Which share of Pt replaced by Pd gives TiPtGe (half-Heusler) the density we want?

The task is to find the share of Pt replaced by Pd at which TiPtGe (half-Heusler) has a density of 7.453 g/cm³, within 0.100 g/cm³, using PBEsol calculations in the unnamed code. The search is confined to 0, 25, 50, 75 and 100 %, as these are the only settings at which runs can be made.

To begin with, a calculation at 75 % yields 8.082 g/cm³. Too high, then. To learn which way the value moves, a second calculation at 50 % follows, and it yields 8.761 g/cm³.

By a linear estimate from the last two runs, the target lies near 98 %. The run at 100 %, the nearest setting available, gives 7.399 g/cm³. That is within the tolerance, so the search ends after three runs.